For LaIr3Si2 (P6/mmm), the aim is a lattice parameter c of 3.6382 Å within 0.0020 Å, reached by varying the pressure. The runs use r2SCAN in the unnamed plane-wave code. Runs can be carried out at 0, 2.5, 5 and 7.5 GPa, and at no other setting.

The search begins at 0 GPa, where the result is 3.6664 Å.

It is known that pressure usually shortens the lattice parameters. As the result so far is too high, the search moves to 5 GPa, where the value is 3.6447 Å.

The last two runs, joined by a straight line, point to roughly 6.5 GPa. At 7.5 GPa, the closest setting that can be used, the result is 3.6347 Å.

No setting in the available range achieves the target of 3.6382 Å within the tolerance. The results for 5 GPa and 7.5 GPa, which are neighbours, lie on either side of it. The nearer of the two is 7.5 GPa, at 3.6347 Å, and a straight line through both results crosses the target at approximately 6.6 GPa.